### Finding a crystal with a set volume per atom among crystals that contain indium

This part of the report searches 12 crystals that contain indium for one with a volume per atom of 33.2 Å³, within 0.7 Å³, and the volume per atom of each candidate is calculated in turn with SevenNet-0 in SevenNet 0.13.0. Since the mean atomic mass is already available for every candidate, it is given in the following table.

| candidate | structure | mean atomic mass (u) |
|---|---|---|
| Sc2InBN4 | Cm | 33.95 |
| Al4GaInN6 | P3m1 | 31.38 |
| GaInP2 | R-3m | 61.62 |
| YInO3 | R3c | 50.34 |
| Al3In | Cu3Au type | 48.94 |
| SrLaInO4 | I4mm | 57.91 |
| In5AgS8 | F-43m | 67.03 |
| InAlSb2 | P-4m2 | 96.33 |
| KInS2 | R-3m | 54.51 |
| AlGaInSb3 | Cm | 96.13 |
| In3SbAsN | P3m1 | 92.52 |
| AlIn2SbAs2 | Imm2 | 88.04 |

Among crystals that contain indium, previous results suggest that when the mean atomic mass is higher, the volume per atom is mostly larger too, so this relation was used to select candidates.

The first calculation was done for YInO3, and the result is 14.1 Å³. Because the last result is too low, InAlSb2 was taken next, as its mean atomic mass of 96.33 u is higher, and the calculation gives 33.3 Å³. As this falls within the allowed deviation from 33.2 Å³, this crystal is the one that was sought, and the search stopped here.